This section looks for the pressure that gives CoCuAu (P3m1) a lattice parameter a of 2.6562 Å, within 0.0020 Å. All runs use PBEsol in VASP. Calculations are available only at 0, 2.5, 5, 7.5 and 10 GPa.

The first run is at 0 GPa. It gives 2.6971 Å. A result that is too high calls for a change of setting. The change is chosen because pressure usually shortens the lattice parameters. 5 GPa is taken next. It yields 2.6756 Å. By a straight line through the last two results, the target lies at about 9.5 GPa. Of the available settings, 10 GPa is nearest. It yields 2.6565 Å. This is within the tolerance. The search ends here.